**Matching a target longitudinal speed of sound within a set of crystals of four elements**

Among 10 crystals of four elements, we look for one with a longitudinal speed of sound of 4.42 km/s within 0.02 km/s, calculating the longitudinal speed of sound with GFN1-xTB in tblite for one candidate at a time. Each candidate comes with a known mean atomic mass, collected in the table below.

```
candidate	structure	mean atomic mass (u)
B4AsPN2	P1	22
Al6GaAs6N	Cm	50
Al3In2AsP4	R3m	51
AlGaIn6P8	Pm	65
Si3Ge3SnC	P3m1	54
Al2GaBAs4	P-42m	54
AlGaIn2P4	P-4m2	56
Si2Ge4SnPb	Cm	84
AlGaIn2P4	Pmm2	56
AlGaInP3	P3m1	51
```

The choice follows a trend from earlier results for crystals of four elements: where the mean atomic mass is higher, the longitudinal speed of sound is mostly lower.

We begin with Al6GaAs6N, which gives 5.07 km/s.

The result is too high. A higher mean atomic mass points to AlGaIn2P4 (P-4m2), with 56 u, and the calculation gives 5.35 km/s.

With AlGaIn2P4 (P-4m2), the search moves away from the target instead of toward it, so the mean atomic mass is not the only factor. To bring the result down, we take a crystal with a higher mean atomic mass, namely AlGaIn6P8 at 65 u. Its result is 4.98 km/s.

A straight line through the last two results puts the target at a mean atomic mass of about 79 u. Of the remaining candidates, Si2Ge4SnPb comes closest, with 84 u, and gives 4.42 km/s.

This crystal is the one the search looks for, so it ends here.